The aim is to find the share of Ga replaced by Al at which MgGa4CdO8 (F-43m) has a maximum zone-centre vibration frequency of 813.54 cm⁻¹, to within 4.00 cm⁻¹. Calculations were performed with MACE-MPA-0+D3(BJ) using MACE 0.3.16. The search is restricted to the computed settings, namely 25, 50, 75 and 100 %.

The search begins at 25 %, where the result is 739.45 cm⁻¹. A value that is too low at the outermost setting leaves only one direction open. This was the outcome of the first run, and the search continued with 50 %, which gave 760.83 cm⁻¹. The previous step approached the target without reaching it. A run further on, at 75 %, yields 785.46 cm⁻¹. The last step moved in the right direction but not far enough. The next run, at 100 %, gives 813.91 cm⁻¹. This value lies within the tolerance of the target, and the search stops after four runs.